### Maximum zone-centre phonon frequency without LO shift of GaSb (zinc blende) as a function of biaxial strain in the (001) plane

At which biaxial strain in the (001) plane does the maximum zone-centre phonon frequency without LO shift of GaSb (zinc blende) reach 189.40 cm⁻¹, within 0.50 cm⁻¹? Calculations with MACE-MPA-0 in MACE are used to find out. The available settings are limited to 0, +1.5, +3 and +4.5 %.

Run one is at +1.5 % and comes out at 196.36 cm⁻¹. This is too high, and the right direction is not yet known. At 0 %, the second run gives 199.43 cm⁻¹. A linear estimate from the last two runs points to about +4.9 %. The closest setting we can use is +4.5 %, and it gives 189.26 cm⁻¹. That falls within tolerance, which finishes the search in three runs.

The table below lists every run described above, in the order in which it was made.

\begin{tabular}{lr}
\hline
strain (\%) & max. phonon at Γ, no LO shift (cm⁻¹) \\
\hline
1.5 & 196.36 \\
0 & 199.43 \\
4.5 & 189.26 \\
\hline
\end{tabular}